The question considered here is the share of S replaced by Se at which NaLiS2 (P3m1) attains a band gap of 0.67 eV, with a tolerance of 0.04 eV. Calculations with PBE, carried out in VASP, are used to answer it. Calculations are available only at 0, 25, 50, 75 and 100 %.

A first calculation at 75 % yields 0.48 eV. The value is too low, and one run alone does not indicate the direction of change. A second run at 50 % is therefore made, giving 0.65 eV. This is within the tolerance of the target, and the search ends here.